Selection of a crystal from crystals with the half-Heusler structure that contain tin by its maximum zone-centre phonon frequency without LO shift

This section identifies a crystal among 13 crystals with the half-Heusler structure that contain tin whose maximum zone-centre phonon frequency without LO shift equals 132.58 cm⁻¹ within 3.00 cm⁻¹. Each candidate is calculated in turn with r2SCAN in VASP 6.6.1.

Earlier calculations give the following values of volume per atom for the candidates.

<table>
<tr><th>candidate</th><th>volume per atom (Å³)</th></tr>
<tr><td>LaPdSn</td><td>26.9</td></tr>
<tr><td>TiPdSn</td><td>19.6</td></tr>
<tr><td>HfPtSn</td><td>21.2</td></tr>
<tr><td>MgAuSn</td><td>22.2</td></tr>
<tr><td>ZrPdSn</td><td>21.5</td></tr>
<tr><td>ThPtSn</td><td>26.2</td></tr>
<tr><td>ThNiSn</td><td>23.5</td></tr>
<tr><td>MnPtSn</td><td>19.9</td></tr>
<tr><td>YPdSn</td><td>24.1</td></tr>
<tr><td>InNiSn</td><td>19.6</td></tr>
<tr><td>HfNiSn</td><td>18.6</td></tr>
<tr><td>CePdSn</td><td>24.9</td></tr>
<tr><td>ThPdSn</td><td>26.0</td></tr>
</table>

The choice of candidates follows a trend seen in earlier results for crystals with the half-Heusler structure that contain tin. In these, a larger volume per atom usually comes with a lower maximum zone-centre phonon frequency without LO shift.

1. The first candidate is HfPtSn, whose maximum zone-centre phonon frequency without LO shift comes out at 172.61 cm⁻¹.
2. Since the result is too high, the next candidate has a larger volume per atom. CePdSn (24.9 Å³) gives 142.73 cm⁻¹.
3. From a straight line through the two most recent results, the target corresponds to a volume per atom of about 26.2 Å³. The closest remaining crystal is ThPtSn (26.2 Å³), with a result of 142.22 cm⁻¹.
4. The result lies above the target, which points to LaPdSn with its larger volume per atom of 26.9 Å³. It yields 132.95 cm⁻¹.

This crystal fulfils the criterion, which concludes the search.